The electron affinity of films with (110) faces and a search for a target value

There are 9 films with (110) faces to choose from. The aim is an electron affinity of 1.968 eV, within 0.100 eV. Candidates are calculated one after the other with PBE in GPAW 26.7.0. The table below gives the mean nearest-neighbour distance for each candidate. These values come from earlier calculations.

\begin{tabular}{lrrr}
\hline
candidate & crystal structure & film & mean nearest-neighbour distance (Å) \\
\hline
TiC(110) & zinc blende & 6.7 Å & 1.982 \\
TiO2(110) & I4\_1/amd & 5.4 Å & 1.825 \\
Cd2As2O7(110) & C2/m & 11.1 Å & 1.818 \\
ZnS(110) & zinc blende & 15.4 Å & 2.323 \\
Na2ClF(110) & P4/mmm & 8.0 Å & 2.474 \\
ScAlN2(110) & P4/mmm & 8.7 Å & 2.081 \\
RbKIBr(110) & P4/mmm & 7.1 Å & 3.482 \\
K2IBr(110) & P4/mmm & 5.9 Å & 3.434 \\
HfO2(110) & I4\_1/amd & 7.1 Å & 2.003 \\
\hline
\end{tabular}

Earlier results for films with (110) faces help here. In them, mean nearest-neighbour distance and electron affinity mostly move in opposite directions. The choice of candidate follows from this.

The search begins with Cd2As2O7(110), which gives 5.401 eV. The value lies above the target. So the next candidate should have a larger mean nearest-neighbour distance. We take RbKIBr(110), whose mean nearest-neighbour distance is 3.482 Å. The result is 1.744 eV. The last two results define a straight line. That line reaches the target at a mean nearest-neighbour distance of about 3.380 Å. Of the candidates left, K2IBr(110) is nearest (3.434 Å). It yields 1.905 eV. This crystal meets the target within the tolerance. No further candidates are needed.